Selecting a crystal with a set effective hole mass from crystals that contain mercury

Goal: an effective hole mass of 0.45 mₑ, within 0.03 mₑ, among 11 crystals that contain mercury. One candidate per run, calculated with HSE06 in VASP. From earlier calculations, the candidates have the following values of band gap:

| candidate | structure | band gap (eV) |
|---|---|---|
| Cu2HgSnSe4 | I-4 | 0.428 |
| Cu2HgSiSe4 | I-42m | 1.030 |
| AlHgNO | Pmma | 3.237 |
| Cu2HgSnSe2S2 | Fmm2 | 0.649 |
| MgHgS2 | R-3m | 2.609 |
| HgPbSeS | P3m1 | 1.170 |
| Cu2HgSiS4 | I-42m | 1.669 |
| HgPb2SeS2 | P-3m1 | 0.751 |
| ZnHgSeS | P3m1 | 1.227 |
| Ag2HgSiTe3Se | Cm | 0.871 |
| GaAgHg2Te4 | I-42m | 0.551 |

In earlier results on crystals that contain mercury, band gaps and effective hole masses mostly rise together, a larger band gap going with a larger effective hole mass. The search relies on this. MgHgS2 comes first and gives 0.94 mₑ. Next, with a smaller band gap: ZnHgSeS (1.227 eV), giving 0.27 mₑ. A straight line through the last two results puts the target at a band gap of about 1.598 eV. Of the remaining candidates, Cu2HgSiS4 comes nearest (1.669 eV) and gives 0.54 mₑ. The search ended without a match. Based on the results so far and the search rule, the wanted crystal should have a band gap between 1.227 eV and 1.669 eV, but no untried candidate falls in that range. The closest result was that of Cu2HgSiS4, at 0.54 mₑ.